The aim is to find the biaxial strain in the (001) plane at which the band gap of Si5GeN8 (I-4) reaches 3.422 eV, within 0.010 eV, using PBEsol calculations in VASP. For now, the runs are limited to the settings 0, +1, +2 and +3 %.

At 0 %, the first result is 3.569 eV. Starting from an end setting gave a result that is too high. The search therefore proceeds in the one direction left open, to +1 %, where the result is 3.511 eV.

A straight line through the last two runs reaches the target at about +2.5 %. The nearest available setting is +3 %, which gives 3.376 eV. The linear estimate through the last two points is about +2.3 %. At +2 %, the nearest setting available, the result is 3.448 eV. The search ends without a setting that meets the tolerance. Results for the neighbouring settings +2 % and +3 % bracket 3.422 eV, yet both miss it. Closest is +2 %, with 3.448 eV, and linear interpolation places the target near +2.4 %.

Listed here, in the order they were made, are all the runs covered in this report.

```
strain (%)  band gap (eV)
0                   3.569
1                   3.511
3                   3.376
2                   3.448
```